# Adjusting share of Pb replaced by Sn to reach a target volume per atom for PbS (rock salt)

The aim is to find the share of Pb replaced by Sn at which the volume per atom of PbS (rock salt) reaches 26.71 Å³, within 0.10 Å³. This is determined with r2SCAN calculations in VASP. Runs are available at 0, 25, 50, 75 and 100 % and at no intermediate or further settings.

Starting at 75 %, the calculated value is 25.07 Å³. This is too low. Since one run does not show which direction to go, a second run is made at 25 %. It gives 26.20 Å³.

A linear estimate from the last two results gives about 2 %. The closest setting that can be used is 0 %, and it gives 26.72 Å³. This is sufficiently close to the target of 26.71 Å³, so the search ends after three runs.